The target is a volume per atom of 34.374 Å³ for MgTe (wurtzite), with a tolerance of 0.600 Å³. The setting varied is share of Te replaced by S, and each point is calculated with LAK in VASP 6.6.1. Only 0, 25, 50, 75 and 100 % can be used as settings for the runs.

Starting from 100 % gives 22.652 Å³. At the end of the range, the first run fell short of the target. That leaves the settings on one side only. With 50 %, the result is 28.123 Å³. The last step helped but fell short. The run at 0 %, further along, gives 34.674 Å³. With the result this close to 34.374 Å³, within the tolerance, no further runs are needed. The search took three runs. Exactly 34.374 Å³ would lie at about 2.3 %, interpolated between the runs.